Calculations with PBE+D3(BJ) in VASP 6.6.1 determine at which biaxial strain in the (0001) plane the strain normal to the plane of Pt4Te3Se4S (P3m1) comes to -0.9 % within 0.2 %. The available settings are limited to -1.5, -0.75, +0.75 and +1.5 %.

The search begins at +1.5 %, which gives -1.8 %. The current value is too low. Since a crystal that is stretched in a plane usually gets thinner across it, the next run uses +0.75 % and gives -0.9 %. This lies within the tolerance of the target, and the search ends here.